Using PBE in VASP, we look for the pressure that brings the volume per atom of LuY2ClO4 (P4/mmm) to 14.792 Å³, with a tolerance of 0.090 Å³. The available settings are limited to 0, 3, 6 and 9 GPa.

At 0 GPa, the first calculation yields 16.700 Å³. Our current value is too high, and pressure lowers the volume per atom. The search therefore moves to 3 GPa, which gives 15.921 Å³. From a straight line through the previous two runs, the estimate is about 7.3 GPa. The next run is at 6 GPa, as near to it as we can get, giving 15.308 Å³. A linear estimate from the last two runs points to about 8.5 GPa. The nearest setting we can use is 9 GPa, and it gives 14.804 Å³. That is within the tolerance, so the search ends here.